### Screening crystals that contain neodymium for a given Young's modulus

Among 12 crystals that contain neodymium, one with a Young's modulus of 50.42 GPa, within 7.00 GPa, is sought. Calculations use MACE-MPA-0 in MACE 0.3.16, for one candidate at a time.

For each candidate, the mean nearest-neighbour distance is known from earlier work. The table collects these results.

| candidate | structure | mean nearest-neighbour distance (Å) |
|---|---|---|
| NdMn6Si5Ge | P6mm | 2.4945 |
| NdMn6Si3Ge3 | P3m1 | 2.5214 |
| PaBa2NdO6 | Fm-3m | 2.3993 |
| NdTe | rock salt | 3.1788 |
| LaNd3Zr4O14 | R-3m | 2.1803 |
| NdTiSO2 | P4/mmm | 2.2291 |
| NdS | rock salt | 2.8768 |
| NdGdV2O6 | P4/mmm | 2.1240 |
| LaNd3S4 | Pm-3m | 2.8928 |
| NaNdBiI | P4/mmm | 3.2406 |
| Nd2TiAlO6 | P4/mmm | 2.0607 |
| CsNdNi4As4 | C2/m | 2.5290 |

In earlier results for crystals that contain neodymium, the mean nearest-neighbour distance and the Young's modulus mostly move in opposite directions. A larger mean nearest-neighbour distance thus points to a lower Young's modulus. This guides the choice.

1. The first candidate is LaNd3Zr4O14. Its Young's modulus comes out at 217.80 GPa.
2. The value exceeds the target. A larger mean nearest-neighbour distance is called for. NdTe has 3.1788 Å and gives 51.88 GPa.

This is the crystal that was sought.